Which of 12 sheets that contain bromine has an energy above the bulk of 0.32 J/m², within 0.01 J/m²? The energy above the bulk is calculated for one candidate at a time with r2SCAN+D3(BJ) in VASP 6.6.1.

The mean nearest-neighbour distance of each candidate, known from earlier calculations, is listed below.

```
candidate             form  mean nearest-neighbour distance (Å)
ZrPbBr6           3 layers                                 2.69
CdBr2         single layer                                 2.79
NbSeSBr2      single layer                                 2.46
WAsBr             2 layers                                 2.57
Mg4I5Br3      single layer                                 2.78
TiPBr             2 layers                                 2.49
TiBrO         single layer                                 2.21
Zn2PBr            4 layers                                 2.35
ZrHf2TiBr4N4  single layer                                 2.27
ZnCdBr2Cl2    single layer                                 2.56
AuBr              3 layers                                 2.48
InBr3             2 layers                                 2.69
```

In earlier results for sheets that contain bromine, those with a larger mean nearest-neighbour distance mostly showed a lower energy above the bulk. Candidates are chosen with this in mind.

AuBr is taken first and gives 0.28 J/m². Since the value is too low, NbSeSBr2 follows, with its smaller mean nearest-neighbour distance of 2.46 Å. The result is 0.27 J/m². NbSeSBr2 moves the result away from the target, so more than mean nearest-neighbour distance matters. To raise the result, Zn2PBr, with a smaller mean nearest-neighbour distance of 2.35 Å, is calculated next: 0.32 J/m². This crystal is therefore the one sought, and the search ends.